The task is to find, among 13 crystals that contain germanium, a crystal with a band gap of 2.191 eV, give or take 0.090 eV. Calculations with PBE, carried out in SIESTA 5.4.2, are made for one candidate after another. It should be kept in mind that the geometries come from a prior relaxation with PBEsol. The mean atomic mass is already known for every candidate, and the table below lists it.

| candidate | mean atomic mass (u) |
|---|---|
| ZrGeO4 (P4/mmm) | 38.0 |
| Ge9Pb (R3m) | 86.1 |
| Si2Ge (P-3m1) | 42.9 |
| Sc2GeTe2Se2 (I-4m2) | 82.2 |
| Ti4Ni7Ge6 (Im-3m) | 61.1 |
| GeSnSeS (Amm2) | 75.6 |
| Hf2TiGeO8 (P-4m2) | 50.5 |
| ZrHf2GeO8 (R3m) | 54.1 |
| VNiSiGe (Pmn2_1) | 52.6 |
| Ga2SiGeO7 (Cm) | 32.0 |
| Ti3GeO8 (P2) | 28.7 |
| Si5Ge6Pb (C2) | 65.3 |
| NiPtGe2 (Pmn2_1) | 99.8 |

Since earlier results for crystals that contain germanium show that a higher mean atomic mass mostly goes with a smaller band gap, the mean atomic mass of each candidate serves as a guide in choosing which one to try.

We start with Si5Ge6Pb, for which the calculation gives 0.445 eV. Because the last value is too low, the next candidate should have a lower mean atomic mass. Ti3GeO8, at 28.7 u, is chosen and yields 2.139 eV. This is within the tolerance around the target of 2.191 eV, so the crystal sought has been found.